Finding the biaxial strain in the (001) plane at which Nb3Mo3C4 (P4mm) reaches a target strain normal to the plane

The aim is to find the biaxial strain in the (001) plane at which Nb3Mo3C4 (P4mm) has a strain normal to the plane of 0.88 %, within 0.09 %. Each run is a PBEsol calculation in VASP 6.6.1. No settings other than -1.6, -0.8, +0.8 and +1.6 % can be run.

A first calculation at +1.6 % yields -0.86 %. The search moves to -0.8 %, because the value is too low and a crystal that is stretched in a plane usually gets thinner across it. At -0.8 % the result is 0.45 %. A straight line through the last two runs reaches the target at about -1.59 %. The nearest available setting is -1.6 %, which gives 0.91 %. This matches the target within tolerance. Three runs in total.